Using PBEsol in VASP, we search for the strain along [001] under uniaxial stress at which the uniaxial stress of NbP (I4_1md) equals 2.7 GPa within 0.4 GPa. The settings you can choose from are -2, -1, +1 and +2 %, and nothing in between can be run.

The first run, at +2 %, gives 4.0 GPa. At this point the result is too high, and more stretching needs more tensile stress. The search therefore continues with +1 %, which yields 1.8 GPa. The target of 2.7 GPa sits between the results for +1 % and +2 %, but no setting lies between these two, and neither result is within the tolerance. The closest is +1 %, with 1.8 GPa. A straight line through both results hits the target at about +1.4 %.